Sought here is the biaxial strain in the (11-20) plane at which La2O3 (P-3m1) attains a band gap of 4.09 eV, within 0.01 eV, as calculated with r2SCAN in the unnamed plane-wave code. With PBEsol, the crystal structures had been relaxed prior to the calculations reported here. At present, runs can be set up at -4.5, -3, -1.5 and 0 % only.

Starting at 0 %, the calculation yields 4.23 eV. Because the opening run already used the outermost setting and came out too high, the search could move in one direction only. The next run used −1.5 %, with the result 4.17 eV.

A straight line through the last two runs reaches the target at about −3.5 %. The nearest available setting is −3 %, which gives 4.08 eV. That is close enough to 4.09 eV, so the search stops after three runs.

All runs described above are listed below in the order in which they were made.

```
strain (%)	band gap (eV)
0	4.23
-1.5	4.17
-3	4.08
```